Which of 12 crystals of space group Imm2 that contain nitrogen has a density of 2.181 g/cm³, within 0.200 g/cm³? Runs with PET-OMat-S+D3(BJ) in UPET test one candidate at a time.

The mean atomic mass is already known for each candidate:

```
candidate  mean atomic mass (u)
B4PN3                        15
Ga2B3PN4                     26
Al5P4N                       27
Al2B3PN4                     17
Zr3Ge3N8                     43
Hf3Si3N8                     52
YScInN3                      48
YScAlN3                      34
B3PN2                        15
Hf3Ge3N8                     62
AlB3P2N2                     19
YScGaN3                      41
```

For crystals of space group Imm2 that contain nitrogen, earlier results link mean atomic mass and density. A higher mean atomic mass mostly comes with a higher density. The choice below follows this. Run 1 is for YScInN3. It gives 6.285 g/cm³. Too high. So the next candidate has a lower mean atomic mass. This is Al2B3PN4, at 17 u. Result: 3.320 g/cm³. The result is too high. Next is a crystal with a lower mean atomic mass: B4PN3, with 15 u. It gives 2.273 g/cm³. It meets the target of 2.181 g/cm³ within the tolerance. The search stops after three runs.